The task is to find the biaxial strain in the (001) plane at which TiO2 (I4_1/amd) has a volume per atom of 11.58 Å³, to within 0.02 Å³. Each run uses PBE in SIESTA. Runs can only be done at -3, -1.5, 0, +1.5 and +3 %. Nothing in between is available.

A first run at 0 % gives a value of 11.71 Å³.

The value so far is too high. Since stretching a crystal usually gives it more volume, the next run moves to -3 %, which gives 11.57 Å³.

This meets the tolerance, which ends the search after two runs.

Linear interpolation between the runs places an exact 11.58 Å³ near -2.79 %.